Tuning the mean nearest-neighbour distance of ZrTa4C5 (R-3m) through the biaxial strain in the (0001) plane

For ZrTa4C5 (R-3m), the biaxial strain in the (0001) plane is varied until the mean nearest-neighbour distance reaches 2.2330 Å within 0.0010 Å, with each run calculated by SevenNet-l3i5 in SevenNet. At settings other than -3, -2, -1 and 0 %, no runs could be done.

We start at 0 %, which gives 2.2492 Å. Up to this point the value was too high. It is known that stretching a crystal usually moves its atoms apart, so the search moved to -1 % and obtained 2.2407 Å. The last two runs give a linear estimate of about -1.9 %. The nearest setting to this is -2 %, where the result is 2.2326 Å. The difference from the target is within the tolerance, and the search was complete after three runs.

The complete set of runs, in the order in which they were made, is shown in the table below.

| strain (%) | mean nearest-neighbour distance (Å) |
|---|---|
| 0 | 2.2492 |
| -1 | 2.2407 |
| -2 | 2.2326 |